At which pressure does the c-axis phonon-limited electron mobility at 300 K of AlH3 (R-3c) come to 845.08 cm²/(V s), within 10.00 cm²/(V s)? We find out with PBEsol in Quantum ESPRESSO. The mobility also draws on other calculations: HSE06 bands from VASP, and GGA electron–phonon couplings from Quantum ESPRESSO. We can run the calculation only at 0, 5, 10, 15 and 20 GPa.

Run one uses 0 GPa and yields 1053.65 cm²/(V s).

The first run used a setting at one end of the range and gave a value that is too high. Only settings on one side remain. The next run therefore uses 10 GPa, which gives 838.98 cm²/(V s).

We are within the tolerance now, and the search stops after two runs.